At what strain along [11-20] under uniaxial stress does WSeS (P-6m2) reach a density of 8.834 g/cm³, to within 0.009 g/cm³? Calculations with PBE+D3(BJ) in VASP answer this. Only the settings -2.25, -1.5, -0.75 and 0 % are available for runs.

The first run, at -2.25 %, gives 8.908 g/cm³. The current value is too high. It is known that stretching a crystal usually lowers its density, so -0.75 % is the sensible next step. The run at -0.75 % gives 8.816 g/cm³. Between -2.25 % and -0.75 % the result crosses the target, so we run at -1.5 %, which sits between the two. This yields 8.861 g/cm³. The target of 8.834 g/cm³ sits between the values for the adjacent settings -1.5 % and -0.75 %, and neither lies within the tolerance. The search therefore stops with no setting found. The best of the two is -0.75 %, at 8.816 g/cm³, and linear interpolation suggests the target would be reached at about -1.05 %.

For reference, all runs are set out here in chronological order.

| strain (%) | density (g/cm³) |
|---|---|
| -2.25 | 8.908 |
| -0.75 | 8.816 |
| -1.5 | 8.861 |